### Selecting one of the crystals that contain indium by its elastic constant C44

This experiment searches 9 crystals that contain indium for an elastic constant C44 of 23.3 GPa, with a tolerance of 2.0 GPa. The elastic constant C44 of each candidate is obtained separately with r2SCAN+rVV10 in VASP 6.6.1.

For each candidate, the formation energy is already available from previous calculations, as follows.

```
candidate	structure	formation energy (eV/atom)
InAs	wurtzite	-0.351
InAlSb2	P-4m2	-0.205
InSiTe3	P-31m	-0.293
InN	zinc blende	-0.166
InBSbP	R3m	0.039
InSb	wurtzite	-0.192
InGeTe3	P-31m	-0.263
InSb	zinc blende	-0.202
InN	wurtzite	-0.179
```

The choice is guided by earlier results for crystals that contain indium: in most of them, a higher formation energy is accompanied by a higher elastic constant C44.

1. InN (zinc blende) is calculated first, giving an elastic constant C44 of 82.7 GPa.
2. The result exceeds the target. The next candidate therefore has a lower formation energy: InAs (-0.351 eV/atom), which gives 22.9 GPa.

This crystal meets the target of 23.3 GPa, which concludes the search after two runs.